# Matching a required bulk modulus within a set of crystals of two elements

Calculations with PET-MAD-S 1.6 in UPET were run one candidate at a time to find which of 10 crystals of two elements gives a bulk modulus of 114.07 GPa within 7.00 GPa.

Previously calculated volumes per atom of the candidates are listed below.

```
candidate,structure,volume per atom (Å³)
YP,zinc blende,31.073
HfO2,rutile,12.526
Si7Ge,I-42m,20.463
Ba5Al9,R-3m,27.752
NbP,I4_1md,15.981
V4C3,Cmmm,9.842
Nb7Mo,Pm-3,17.962
Si2Sn,Imma,24.581
MgO,rock salt,9.276
TaMo6,Fmmm,16.070
```

The choice was guided by earlier results for crystals of two elements, among which a larger volume per atom mostly went with a lower bulk modulus.

The first candidate was YP, with a bulk modulus of 57.56 GPa.

Too low. The next candidate, Si2Sn, had a smaller volume per atom (24.581 Å³) and gave 67.73 GPa.

The value was below the target. Si7Ge followed, with a smaller volume per atom of 20.463 Å³, and yielded 84.83 GPa.

A linear estimate from the last two results placed the target near a volume per atom of 13.421 Å³. The closest remaining candidate, HfO2 at 12.526 Å³, returned 223.47 GPa.

Drawing a straight line through the last two points gave a volume per atom of about 18.789 Å³. Nb7Mo, with 17.962 Å³, was nearest among those left and yielded 138.13 GPa.

The search was closed after five runs with no crystal found. The guiding rule and the results placed the required volume per atom between 17.962 Å³ and 20.463 Å³. No remaining candidate had a volume per atom in that interval. The nearest value recorded was 138.13 GPa, for Nb7Mo.